The question is which of 10 crystals of three elements has a band gap of 4.057 eV, within 0.200 eV. The band gap is calculated for one candidate at a time with SCAN in VASP. The crystal structures had been relaxed beforehand with PBEsol. For each candidate, the mean atomic mass is known in advance:

```
candidate	mean atomic mass (u)
Ta3NbO10 (Cm)	56.8
Ti4Ni3Ir (P4/mmm)	70.0
Au3Pd3Sn2 (Pmm2)	143.4
NbNiSi2 (Pmm2)	51.9
KLaTe2 (R-3m)	108.3
Mg2GeO4 (P-3m1)	26.5
TaVO5 (P2/m)	44.6
Si3GeO8 (C2/m)	23.7
TaNbSb2 (Cc)	129.3
TiCo6Ge6 (P6/mmm)	64.4
```

This search draws on earlier results for crystals of three elements. In those, the band gap was mostly smaller when the mean atomic mass was higher. The next candidate is chosen accordingly.

The calculation for NbNiSi2 comes first. Its band gap is 0.000 eV. A result that is too low calls for a lower mean atomic mass. The candidate Si3GeO8 has 23.7 u. It yields 4.581 eV. The linear estimate from the last two results is a mean atomic mass of roughly 26.9 u. Mg2GeO4, with 26.5 u, is the closest of those left, and its result is 4.035 eV. This result meets the target of 4.057 eV. The search ends with this crystal.